Screening crystals of four elements for a target effective electron mass

Which of 13 crystals of four elements has an effective electron mass of 0.494 mₑ, within 0.030 mₑ? The candidates were calculated one at a time with PBEsol in Quantum ESPRESSO 7.5 to answer this.

Known from earlier work, the minimum direct gap of each candidate appears in the table below.

| candidate | structure | minimum direct gap (eV) |
|---|---|---|
| SiGeSnO6 | P2 | 2.9 |
| ZnCdSi2O6 | R3 | 3.2 |
| ScGaIn4N6 | Cm | 0.9 |
| CaHfSO2 | P4/mmm | 2.8 |
| NbInS2O2 | P2_1 | 1.8 |
| ScGaIn2N4 | Pm | 1.0 |
| LiIn2AgSe4 | I-4 | 0.8 |
| SrAl2B2Se7 | R32 | 1.9 |
| NaAgBrCl | R3m | 2.2 |
| BaCaHf2O6 | Imm2 | 4.2 |
| ScZr2CuO6 | I-42m | 1.0 |
| TlAgGeF6 | F-43m | 2.9 |
| Ga2In3AsP4 | R3m | 0.4 |

Since earlier results for crystals of four elements mostly pair a larger minimum direct gap with a larger effective electron mass, candidates were chosen with this in mind.

For ScGaIn2N4, the first candidate, the calculated effective electron mass is 0.166 mₑ. Since the result lies below the target, the next candidate has a larger minimum direct gap. It is NaAgBrCl, at 2.2 eV, and it gives 0.290 mₑ. The two most recent results, joined by a straight line, point to a minimum direct gap near 4.2 eV, and BaCaHf2O6, with 4.2 eV the closest of those left, gives 0.808 mₑ. Since the result lies above the target, the next candidate has a smaller minimum direct gap. It is SiGeSnO6, at 2.9 eV, and it gives 0.495 mₑ. That matches 0.494 mₑ within the tolerance, so this crystal is the one being looked for.